To find a crystal with a band gap of 2.126 eV (tolerance 0.100 eV) among 14 crystals of four elements, we calculated candidates individually with PBE in CP2K 2026.2. Structural relaxation had been carried out beforehand with LDA. For every candidate, the mean atomic mass is available beforehand, as listed below.

| candidate | mean atomic mass (u) |
|---|---|
| MgCdGe2O4 (P4mm) | 43.2 |
| B4Sb2AsN (R3m) | 47.0 |
| ZrTiSn2O6 (P4mm) | 47.3 |
| Sr2HfTiO6 (P4mm) | 49.8 |
| Mg2GeSnO6 (R3) | 33.6 |
| Ba2ZrTiO6 (P4mm) | 51.0 |
| YGaBiN3 (P3m1) | 68.3 |
| TaWMoP3 (P3m1) | 92.3 |
| Y2Sc3AlN6 (P3m1) | 35.3 |
| NbWCN (Cm) | 75.7 |
| RbKRe4As4 (C2/m) | 116.9 |
| LuScAl2O6 (I-42m) | 37.0 |
| ScNbCo2Sb2 (R3m) | 83.2 |
| TiZnMoO6 (Cm) | 33.9 |

For crystals of four elements, earlier results indicate that the band gap is mostly smaller where the mean atomic mass is higher. This served as a guide in the search. Starting with Y2Sc3AlN6, we obtain a band gap of 0.000 eV. Being too low, the value calls for a lower mean atomic mass. For Mg2GeSnO6, with 33.6 u, the result is 3.404 eV. Being too high, the value calls for a higher mean atomic mass. For TiZnMoO6, with 33.9 u, the result is 2.086 eV. This crystal is therefore the one sought, and the search ended after three runs.